I look for a minimum direct gap of 7.597 eV, within 0.200 eV, among 11 crystals of two elements. Each candidate is calculated separately with B3LYP in the unnamed plane-wave code. Before computing the values, I relaxed the structures with PBE. The mean atomic mass is known in advance for all candidates:

| candidate | mean atomic mass (u) |
|---|---|
| BAs (zinc blende) | 42.87 |
| SiO2 (P1) | 20.03 |
| Na2O (antifluorite) | 20.66 |
| SiO2 (P4_2/mnm) | 20.03 |
| AlN (zinc blende) | 20.49 |
| AlAs (zinc blende) | 50.95 |
| TiO2 (P4_2/nmc) | 26.62 |
| GeO2 (P4_2/mnm) | 34.88 |
| SnO2 (P4_2/mnm) | 50.24 |
| SiO2 (I4_1/amd) | 20.03 |
| SnO2 (P4_2/nmc) | 50.24 |

Earlier results for crystals of two elements show that those with a higher mean atomic mass mostly have a smaller minimum direct gap. I use this to choose candidates. I start with BAs. Its minimum direct gap comes out at 4.571 eV. That is below the target. Next is TiO2, with a lower mean atomic mass of 26.62 u. Result: 4.320 eV. The rule of thumb fails for TiO2: its result moved away from the target. The mean atomic mass alone is not enough. I continue. Falling short of the target, I turned to a crystal with a lower mean atomic mass, SiO2 (P1) at 20.03 u. It gives 7.705 eV. So this is the one, and I stop here.